### Selecting among crystals that contain indium by density

The question here is which of 12 crystals that contain indium has a density of 3.84 g/cm³, within 0.10 g/cm³, with the density calculated for one candidate at a time at the PBE level in VASP. For all candidates the mean atomic mass is available in advance, as the following table shows.

```
candidate      structure  mean atomic mass (u)
Al5GaIn2As6N2         Cm                  57.0
AlGa2In             Pmmm                  70.3
In2SbAs               Cc                 106.6
AlIn2AsN2             Cm                  59.9
GaInAsP             Pmm2                  72.6
InAuTeSe             R3m                 129.6
Na5In3O4            C2/m                  43.6
V2InB2              Cmmm                  47.7
InAu2Sb            P-6m2                 157.6
Li2InTl            F-43m                  83.3
ScInAg2          Heusler                  93.9
GaInSb2N4            R3m                  60.5
```

The choice of candidates was guided by earlier results for crystals that contain indium, in which a higher mean atomic mass is mostly accompanied by a higher density.

1. The search starts with AlGa2In, for which the calculation gives 5.69 g/cm³.
2. Too high a result leads next to Na5In3O4, whose mean atomic mass of 43.6 u is lower, and the calculation gives 3.87 g/cm³.

After two runs, Na5In3O4 is found to meet the target, with 3.87 g/cm³.